We want to find the thickness of a film with (0001) faces at which MgSnO3 (R-3) has a minimum direct gap of 3.217 eV, give or take 0.010 eV. To get there we run PBE calculations in FLEUR MaX-R8.1. The geometry of each crystal comes from an earlier relaxation with PBEsol. Keep in mind that runs are possible only at 4.7, 9.4, 14.1 and 18.8 Å, and at no other setting.

The first run is at 4.7 Å, and it gives 3.294 eV.

Starting at the edge of the available settings gave a value above what we want. Nothing lies past that edge, so the search can only continue inward, with 14.1 Å. That run gives 3.090 eV.

Now the target is bracketed by 4.7 Å and 14.1 Å. The next run is at 9.4 Å, in between, and it gives 3.219 eV.

That is within the tolerance, and the search stops after three runs.